One of 9 films with (11-20) faces that contain selenium is wanted whose electron affinity is 4.0 eV within 0.1 eV. The electron affinity comes from PBE+D3(BJ) runs in CP2K, one crystal per run. Relaxation of the structures had been done earlier, with PBEsol. For every candidate, the band gap is already available from previous calculations and is listed below.

| candidate | crystal structure | film | band gap (eV) |
|---|---|---|---|
| NaSbTeSe(11-20) | R3m | 4.2 Å | 1.580 |
| Cd2HgSeS2(11-20) | P3m1 | 8.4 Å | 1.283 |
| InCuSe2(11-20) | P3m1 | 4.1 Å | 1.018 |
| Zn2SeS(11-20) | R3m | 7.8 Å | 2.241 |
| Mg2Zn2TeSe3(11-20) | – | 8 Å, Te at the surface | 2.378 |
| Hg2SeS(11-20) | P3m1 | 4.3 Å | 1.517 |
| La2SeO2(11-20) | P-3m1 | 6.1 Å | 1.933 |
| Hg2TeSe(11-20) | P3m1 | 8.9 Å | 0.957 |
| Zn3TeSeS(11-20) | P3m1 | 8.1 Å | 2.001 |

Among films with (11-20) faces that contain selenium, a larger band gap has mostly gone with a smaller electron affinity in earlier results, and the search uses this.

1. We start with Zn3TeSeS(11-20) and obtain 3.4 eV.
2. The result is below the target. We move to a smaller band gap and take Hg2SeS(11-20) (1.517 eV), which gives 3.9 eV.

It meets the target 4.0 eV, and the search ends with this crystal.